Candidates for a target band gap among crystals of three elements

The task is to find which of 14 crystals of three elements has a band gap of 2.8 eV, within 0.1 eV. Single-candidate runs with DSH in the unnamed code are used. The calculations used structures previously relaxed with r2SCAN. The following table gives the mean atomic mass, known beforehand, for every candidate.

| candidate | mean atomic mass (u) |
|---|---|
| Mg2TaN3 (C2/m) | 45.26 |
| YScO3 (Pmn2_1) | 36.37 |
| ZnCd3S4 (I-42m) | 66.36 |
| BeCd3S4 (I-42m) | 59.31 |
| ZnGeO3 (R-3) | 37.20 |
| CdCN2 (R-3m) | 38.11 |
| CrBiO3 (R3c) | 61.79 |
| YSc3O6 (Pmn2_1) | 31.98 |
| BiFeO3 (R3c) | 62.56 |
| Ga2TeSe2 (I4_1md) | 85.00 |
| AlCuS2 (P6_3/mmc) | 38.66 |
| AlCuSe2 (P6_3/mmc) | 62.12 |
| Y7ScO12 (Pm) | 42.96 |
| TaCd2N3 (C2/m) | 74.63 |

Earlier results for crystals of three elements show that those with a higher mean atomic mass mostly have a smaller band gap. This guides the choice of candidates. Starting with AlCuS2 gives 3.0 eV. The value is above the target. The next candidate, Y7ScO12, has a higher mean atomic mass (42.96 u) and gives 5.5 eV. Contrary to the rule, Y7ScO12 lies further from the target than the previous candidate, so the mean atomic mass does not determine the result alone. Since the result exceeds the target, the search turns to TaCd2N3, whose mean atomic mass is higher, at 74.63 u. Its result is 2.1 eV. From the last two results, a linear estimate places the target at a mean atomic mass of about 68.11 u. The candidate nearest to this is ZnCd3S4, with a mean atomic mass of 66.36 u. It gives 2.8 eV. This meets the target within the tolerance, and the search among the crystals ends here.